### On the elastic constant C44 of crystals of space group P-3m1 and the search for a target value

Among 13 crystals of space group P-3m1, we seek one with an elastic constant C44 of 234.3 GPa within 4.0 GPa. The elastic constant C44 is calculated for one candidate at a time with GFN1-xTB in tblite.

The volume per atom of each candidate, known from earlier calculations, is listed below.

| candidate | volume per atom (Å³) |
|---|---|
| GeSn | 28.6 |
| Ti3CN2 | 9.4 |
| Cu3IBr2 | 21.5 |
| SiSn5 | 31.9 |
| V3WC4 | 9.2 |
| LiW3S6 | 15.6 |
| Ag3IBr2 | 26.4 |
| SiC5 | 7.3 |
| LiMo3S6 | 16.2 |
| SiGe | 23.1 |
| Ag3Br2Cl | 24.0 |
| W2Se3S | 18.3 |
| Al3AsP2 | 17.0 |

For crystals of space group P-3m1, prior data suggest that the volume per atom and the elastic constant C44 move in opposite directions: a larger volume per atom mostly coincides with a lower elastic constant C44. This relation is used to guide the search.

1. The first candidate is LiW3S6, with a calculated elastic constant C44 of 28.9 GPa.
2. With the result too low, SiC5 is selected for its smaller volume per atom (7.3 Å³). Its calculated value is 235.2 GPa.

This crystal is therefore the one sought, and the search ends after two runs.